# Dependence of the Young's modulus of Na2O (antifluorite) on pressure

The question is at which pressure the Young's modulus of Na2O (antifluorite) reaches 90.92 GPa, within 1.00 GPa. Calculations with PBEsol in Quantum ESPRESSO 7.5 answer it. Calculations are available only at 0, 2.5, 5 and 7.5 GPa, so the answer must be chosen from these settings.

The first run, at 0 GPa, gives 78.42 GPa.

The opening run, at the outermost setting, returned a value that is too low. The remaining candidates all lie on one side of it, so 5 GPa follows, with a result of 94.75 GPa.

Between 0 GPa and 5 GPa the value passes the target, so the search continues at 2.5 GPa, which gives 87.65 GPa.

No available setting meets the target. The results for 2.5 GPa and 5 GPa, which are neighbouring settings, bracket 90.92 GPa, but neither lies within the tolerance. The closer is 2.5 GPa, with 87.65 GPa, and a straight line between the two results reaches 90.92 GPa at about 3.7 GPa.